### PdO2 (rutile): mean nearest-neighbour distance as a function of pressure

Which pressure gives PdO2 (rutile) a mean nearest-neighbour distance of 1.9775 Å? The tolerance is 0.0020 Å. Runs with CHGNet 0.3.0 in the chgnet package settle this. Runs are available only at the following settings: 0, 2, 4 and 8 GPa.

The first run, at 0 GPa, gives 2.0199 Å.
The result up to now is too high. The relevant fact is that pressure usually brings the atoms closer together. This points toward 2 GPa. At 2 GPa the value is 2.0081 Å.
A straight line through the two latest points reaches the target at roughly 7.2 GPa. The setting 8 GPa comes closest. The run there gives 1.9774 Å.
The result matches the target of 1.9775 Å within the tolerance. The search stops after three runs.